At which biaxial strain in the (001) plane does Cu2SeO (P-4m2) have a Fermi velocity of 4.629 ×10⁵ m/s, to within 0.008 ×10⁵ m/s? We address this with PBE calculations in VASP. Calculations could be carried out at -1.6, -0.8, 0, +0.8 and +1.6 % and at no other settings.

The starting point is +1.6 %. It gives 4.715 ×10⁵ m/s. Since the first setting lies at one end of the range, a result that is too high leaves only one side open. The search moves to +0.8 %. This run gives 4.668 ×10⁵ m/s. By a linear estimate, the target lies at roughly +0.14 %. The run is made at 0 %, the nearest available setting. It returns 4.627 ×10⁵ m/s. This is close enough to the target value of 4.629 ×10⁵ m/s. The search therefore ends.